Among 12 crystals of three elements, we look for a volume per atom of 31.29 Å³ within 0.90 Å³, computing each candidate with r2SCAN+rVV10 in the unnamed plane-wave code. Each candidate comes with a known mean atomic mass, as listed here:

```
candidate         structure  mean atomic mass (u)
TlSbO2             I4_1/amd                 89.53
CaSiH6                  R-3                  9.28
Ti2SiN4                C2/m                 25.69
Hg2SbP3               P-3m1                102.64
RbCdI3     cubic perovskite                115.72
Mg2CdS3                Immm                 42.87
AlGa2P3                Cmmm                 43.23
Ca2PdS3                R-3m                 47.13
GaAl3N4              P4/mmm                 25.84
CaMgF4                 R-3m                 23.40
ZnCd2Te3               Cmmm                112.17
GeSnH6               P4/mmm                 24.67
```

The choice follows a trend seen in earlier results for crystals of three elements. Those with a higher mean atomic mass mostly also have a larger volume per atom.

We start with TlSbO2. The calculation gives 17.05 Å³.

Since the result is too low, we go to a higher mean atomic mass: RbCdI3, at 115.72 u, gives 41.00 Å³.

A linear estimate from the last two results places the target near a mean atomic mass of 105.10 u. We take Hg2SbP3, the closest remaining candidate at 102.64 u, and obtain 20.38 Å³.

Drawing a straight line through the last two results, we expect the target at a mean atomic mass of about 109.56 u. The nearest candidate left is ZnCd2Te3 (112.17 u), which yields 31.07 Å³.

This crystal matches the target of 31.29 Å³, and the search stops after four runs.